**Search among crystals that contain aluminium for a specified minimum direct gap**

Calculations with r2SCAN in VASP were performed for one candidate at a time, in order to identify among 10 crystals that contain aluminium one whose minimum direct gap is 2.1 eV, within 0.1 eV. The geometries were taken from an earlier relaxation with PBE.

For all candidates, the mean atomic mass is known in advance, as listed below.

| candidate | mean atomic mass (u) |
|---|---|
| LaScAl2O6 (R32) | 33.4 |
| GaAlN2 (Pmc2_1) | 31.2 |
| Al4SbAs2P (Pm) | 51.3 |
| YAl2In2N5 (Cm) | 44.3 |
| AlIn3Sb2P2 (Amm2) | 84.6 |
| LiAlO2 (R-3m) | 16.5 |
| Al8As3P5 (Pm) | 37.2 |
| Al2Ga2InAs5 (Cm) | 68.3 |
| YAl2Ga3N6 (Cm) | 36.3 |
| Zn3AlInO6 (R3m) | 39.4 |

Earlier results for crystals that contain aluminium show that those with a higher mean atomic mass mostly have a smaller minimum direct gap. This relation was used to guide the choice of candidates.

First, GaAlN2 was calculated, yielding a minimum direct gap of 3.3 eV.

The target having been exceeded, YAl2In2N5 was chosen for its higher mean atomic mass of 44.3 u. Its calculation gave 1.7 eV.

The two most recent results, joined by a straight line, point to a mean atomic mass of roughly 41.0 u. Zn3AlInO6, with 39.4 u, is the nearest remaining candidate, and its calculation gave 1.7 eV.

This result is too low, so a candidate with a lower mean atomic mass was taken next: YAl2Ga3N6, with a mean atomic mass of 36.3 u. It gave 2.6 eV.

A crystal with a higher mean atomic mass was needed after this high value, and Al8As3P5, at 37.2 u, was calculated, giving 2.1 eV.

With this, the sought crystal was found after five runs in total.